Which of 12 crystals that contain indium has a bulk modulus of 106.02 GPa, within 6.00 GPa? To answer this, the bulk modulus was calculated for one candidate at a time with PBEsol in Quantum ESPRESSO. Each candidate's formation energy has been obtained in earlier calculations. The values are summarised in the following table.

```
candidate      structure  formation energy (eV/atom)
AlIn3As4           P-43m                     -0.2476
Sc3InC             Pm-3m                     -0.7348
ScAl2InO6          P-3m1                     -2.8584
InBPN               P3m1                     -0.2105
TaInPt      half-Heusler                     -0.3745
Al3InO6              R-3                     -2.6938
In3Te2S            P-3m1                     -0.3259
Ga2InSbAs2         I-4m2                     -0.1882
GaInAg2O4          P-3m1                     -1.1349
InB3As4            P-43m                      0.2773
Sc4InN5             I4/m                     -1.6287
InCdAsS              R3m                     -0.3949
```

For crystals that contain indium, earlier results indicate that the bulk modulus is mostly lower where the formation energy is higher. This relation was used to choose candidates.

First in line is Sc4InN5, yielding 205.16 GPa. Too high. A crystal with a higher formation energy is chosen, InB3As4 (0.2773 eV/atom), and gives 103.93 GPa. Hence this crystal is the one being looked for, and no further candidates need to be examined.